At which biaxial strain in the (0001) plane does the volume per atom of HfRe2 (P6_3/mmc) come to 16.987 Å³, within 0.020 Å³? Calculations with PBEsol, run in the unnamed plane-wave code, are used to answer this. No settings other than -0.75, 0, +0.75 and +1.5 % are available for runs.

A first run at 0 % gives 16.860 Å³.

The value so far is too low. Since stretching a crystal usually gives it more volume, +1.5 % was run next. It gave 17.123 Å³.

A straight line through the last two runs reaches the target at about +0.72 %. The nearest available setting, +0.75 %, gives 16.991 Å³.

This is close enough to the target. The search was completed in three runs.